At which pressure would the lattice parameter a of LuPb2AsO6 (P4/mmm) come to 4.0394 Å, within 0.0080 Å? We answered this with r2SCAN runs in VASP. The search was limited to the settings for which runs were possible, namely 0, 5, 10, 15 and 20 GPa.

We started at 0 GPa, which gave 4.1598 Å. The result so far was too high. It is known that pressure usually shortens the lattice parameters, so 10 GPa was chosen next and gave 4.0750 Å.

From a straight line through the last two points, the target lay at about 14.2 GPa. The run at 15 GPa, the nearest setting, gave 4.0369 Å. This met the target of 4.0394 Å within the tolerance after three runs in total.